# Finding the biaxial strain in the (001) plane that gives CoPb2TeO6 (Fm-3m) a target volume per atom

Search over biaxial strain in the (001) plane for CoPb2TeO6 (Fm-3m), target volume per atom 13.33 Å³ within 0.02 Å³, using PET-OMat-S in UPET 0.3.1. Choice of setting is restricted to 0, +1, +2 and +3 %.

At 0 % the result is 13.29 Å³. Value too low. Because stretching a crystal usually gives it more volume, the search moves to +2 %. Result: 13.52 Å³.

Target between 0 % and +2 %, so a run at +1 %: 13.39 Å³. The search ends with no setting in tolerance. The results for the neighbouring settings 0 % and +1 % bracket the target of 13.33 Å³. 0 % comes closest, at 13.29 Å³. Interpolating linearly between them gives about +0.4 %.